Matching a wanted volume per atom with one of the crystals of space group Pnnm

Suppose we need a volume per atom of 27.3 Å³, within 0.5 Å³, and have 11 crystals of space group Pnnm to choose from. Using MACE-MPA-0 in MACE 0.3.16, we calculate the volume per atom of one candidate after another. Here are the candidates with their known mean atomic mass:

\begin{tabular}{lr}
\hline
candidate & mean atomic mass (u) \\
\hline
La4Se3N2 & 91.17 \\
VS2 & 38.35 \\
Al2O3 & 20.39 \\
FeSe2 & 71.26 \\
MnS2 & 39.69 \\
FeP2 & 39.26 \\
FeTe2 & 103.68 \\
PdBi2 & 174.79 \\
Zr2N & 65.48 \\
FeS2 & 39.99 \\
MgGe2B2 & 38.24 \\
\hline
\end{tabular}

Among crystals of space group Pnnm, a higher mean atomic mass mostly goes with a larger volume per atom, according to earlier results. This helps us choose.

1. First comes Al2O3: 13.9 Å³.
2. Since the value is too low, the next candidate has a higher mean atomic mass: FeTe2 with 103.68 u, giving 20.6 Å³.
3. Too low. We pick a crystal with a higher mean atomic mass, PdBi2 (174.79 u), and get 27.3 Å³.

So this is the crystal we wanted, found after three runs.